### Finding a crystal with a target lattice parameter b among crystals of space group Fmmm that contain silicon

Using the unnamed code at the r2SCAN+SOC level, I search 9 crystals of space group Fmmm that contain silicon for a lattice parameter b of 7.792 Å, with a tolerance of 0.040 Å, calculating one candidate at a time.

The mean atomic mass is already known for every candidate and is listed below.

| candidate | mean atomic mass (u) |
|---|---|
| TiMoSi | 57.30 |
| NbMoSi | 72.31 |
| W2MoSi6 | 70.24 |
| ZrMoSi | 71.75 |
| TaW2Si6 | 79.68 |
| ZrTaSi | 100.09 |
| VW2Si6 | 65.24 |
| HfTaSi | 129.17 |
| HfMoSi | 100.84 |

Among crystals of space group Fmmm that contain silicon, a higher mean atomic mass has mostly gone with a larger lattice parameter b in earlier results, and I rely on this to choose among the candidates.

I start with HfMoSi, whose lattice parameter b comes out as 8.442 Å. Since the value is too high, the next candidate should have a lower mean atomic mass. I take VW2Si6 (65.24 u), which yields 7.788 Å. I therefore take this crystal as the one I was looking for, since its result meets the target within the tolerance. In total I made two runs.